**Searching crystals of three elements for a target Debye temperature**

The goal is to find, among 8 crystals of three elements, one with a Debye temperature of 521.6 K ± 10.0 K. Each candidate is calculated with PET-MAD-S 1.6 in UPET 0.3.1. For each candidate, the volume per atom is already known from previous calculations:

\begin{tabular}{lr}
\hline
candidate & volume per atom (Å³) \\
\hline
Al3In4As7 (C2) & 25.881 \\
W3Si4Ge2 (C2/m) & 13.907 \\
Zr3GeO8 (Pmmm) & 12.043 \\
Pd2SiGe (Pmc2\_1) & 15.495 \\
BaAsH (R3m) & 26.004 \\
Al2SbAs (Pmm2) & 26.082 \\
ZrHfSi2 (Pmn2\_1) & 17.309 \\
Mg3Se2S (Imm2) & 25.097 \\
\hline
\end{tabular}

Among crystals of three elements, a larger volume per atom has mostly gone with a lower Debye temperature in earlier results. The search uses this to pick candidates. First, Mg3Se2S is calculated, giving a Debye temperature of 288.5 K. Since the value is too low, we choose W3Si4Ge2, whose volume per atom is smaller at 13.907 Å³. The result is 523.4 K. This is the crystal the search was looking for.